The question addressed was which of 9 crystals that contain lutetium attains a maximum zone-centre phonon frequency without LO shift of 499 cm⁻¹, within 30 cm⁻¹. The maximum zone-centre phonon frequency without LO shift was calculated successively for single candidates, using PBE with VASP. The volume per atom of each candidate is known from earlier calculations and is listed below.

| candidate | structure | volume per atom (Å³) |
|---|---|---|
| Lu3GaO6 | Cm | 13.79 |
| LuScAl2O6 | I-42m | 9.79 |
| LaLuO3 | P3m1 | 14.71 |
| LaLuF6 | P2/m | 15.91 |
| LiLuO2 | R-3m | 11.86 |
| LuHg | CsCl type | 24.46 |
| LuInAu2 | Heusler | 20.83 |
| LuTaO4 | P2_1 | 11.76 |
| LuYSe2F2 | R-3m | 20.92 |

For crystals that contain lutetium, it was found earlier that the maximum zone-centre phonon frequency without LO shift is mostly lower where the volume per atom is larger. This trend is used in selecting candidates.

LuInAu2 was calculated first, yielding a maximum zone-centre phonon frequency without LO shift of 110 cm⁻¹. Since the last result was too low, a candidate with a smaller volume per atom was taken. For Lu3GaO6 (13.79 Å³), 666 cm⁻¹ was obtained. A linear estimate from the last two results indicated a volume per atom of about 15.90 Å³. The nearest remaining candidate, LaLuF6 (15.91 Å³), yielded 444 cm⁻¹. Drawing a straight line through the previous two results pointed to a volume per atom of about 15.38 Å³. Among those left, LaLuO3 (14.71 Å³) was closest. Its result was 512 cm⁻¹. This crystal meets the tolerance and is recorded as the result of the search, which required four runs.